# Finding the pressure that gives MnFeNi6 (P4/mmm) the wanted volume per atom

The task is to find the pressure that brings the volume per atom of MnFeNi6 (P4/mmm) to 10.262 Å³, within 0.020 Å³, using PBEsol in VASP. The runs available to us cover 0, 2.5, 5 and 10 GPa, and nothing in between.

Starting with 0 GPa, the result is 10.718 Å³. Here is the reasoning. The value is too high, and pressure lowers the volume per atom. Following that, we pick 5 GPa and get 10.478 Å³.

A straight line through the last two runs hits the target at about 9.5 GPa. The nearest available setting is 10 GPa, and there we get 10.265 Å³. Close enough to 10.262 Å³, and the search ends after three runs.

Below is every run from the steps above, kept in the order they happened.

```
pressure (GPa)  volume per atom (Å³)
0                             10.718
5                             10.478
10                            10.265
```